The aim was to find the pressure at which the minimum optical phonon frequency of GaInSb2 (R3m) reached 28.3 cm⁻¹, within 0.6 cm⁻¹. This was done with PET-OMAD-S+D3(BJ) calculations in UPET. The calculations were restricted to the settings 0, 1, 2 and 4 GPa, and no other values were accessible.

The first value obtained, at 0 GPa, was 32.2 cm⁻¹. Since the first run was at the limit of the range and gave too high a value, every remaining candidate lay on one side of it. The following run used 2 GPa and returned 28.2 cm⁻¹. Since this fell within the tolerance, the search stopped after two runs.